Among 9 crystals that contain mercury, the task is to find one with a maximum zone-centre phonon frequency without LO shift of 210 cm⁻¹, within 10 cm⁻¹. Candidates were run with PET-OMat-S in UPET, one by one. For reference, here is the volume per atom of every candidate, taken from previous calculations.

```
candidate      structure  volume per atom (Å³)
LuHg           CsCl type                 24.23
ZnHgBiBr            P3m1                 35.45
Hg2Sn2TeSe3         Pmmm                 27.45
Mg2CdHg3O6          P3m1                 12.96
KHgAs             P6_3mc                 34.62
HfHg2        cubic Laves                 21.81
MgCdHg3Se5          Imm2                 29.81
Ga2Hg3Pt3             Pm                 20.90
ScHgC2            P4/nmm                 16.47
```

Earlier data on crystals that contain mercury point the way here. Those with a larger volume per atom mostly show a lower maximum zone-centre phonon frequency without LO shift. Starting with Hg2Sn2TeSe3, the calculated maximum zone-centre phonon frequency without LO shift is 120 cm⁻¹. That is too low, so a crystal with a smaller volume per atom comes next: LuHg, with a volume per atom of 24.23 Å³. It gives 76 cm⁻¹. Contrary to the rule of thumb, LuHg took the value further from the target. The volume per atom is evidently not the only factor, so the search carries on. Since the value is too low, the next candidate should have a smaller volume per atom. That is HfHg2, at 21.81 Å³, and it yields 207 cm⁻¹. That settles it. This crystal is the one looked for, after three runs in total.